### Selection from crystals that contain nickel by transverse speed of sound

Calculations with PET-OMAD-S in UPET were used to find, among 12 crystals that contain nickel, one whose transverse speed of sound is 2.507 km/s, within 0.060 km/s. One candidate was calculated at a time.

The table below gives the volume per atom for each candidate, as obtained in earlier calculations.

| candidate | structure | volume per atom (Å³) |
|---|---|---|
| Mg4Ni3AgSb4 | P-43m | 19.146 |
| ZrHf3Ni4Sn4 | P-43m | 18.448 |
| Mg4NiAg3Sb4 | P-43m | 21.393 |
| HfGaNi2 | Heusler | 13.537 |
| Ni2B | I4/mcm | 8.489 |
| HfNi2Sn | Heusler | 14.909 |
| HfNiGe | half-Heusler | 16.198 |
| Al2NiCu | R3m | 13.032 |
| Ni3Sn | Cu3Au type | 12.424 |
| Al3Ni5 | Cmmm | 11.318 |
| NiMo3 | Cu3Au type | 14.019 |
| NiSe2 | Pa-3 | 16.508 |

Among crystals that contain nickel, earlier results indicate that the transverse speed of sound is mostly lower where the volume per atom is larger. This served as a guide in the search. The first calculation was done for Mg4NiAg3Sb4 and gave a transverse speed of sound of 1.997 km/s. Too low a result was obtained, and the next candidate, ZrHf3Ni4Sn4, was picked for its smaller volume per atom of 18.448 Å³. Its result is 2.649 km/s. From a straight line through the last two results, a volume per atom of about 19.089 Å³ would be needed. Mg4Ni3AgSb4, with 19.146 Å³, is the closest of those left and gave 2.529 km/s. With this value the target of 2.507 km/s is reached within the tolerance, and this crystal was taken as the answer after three runs.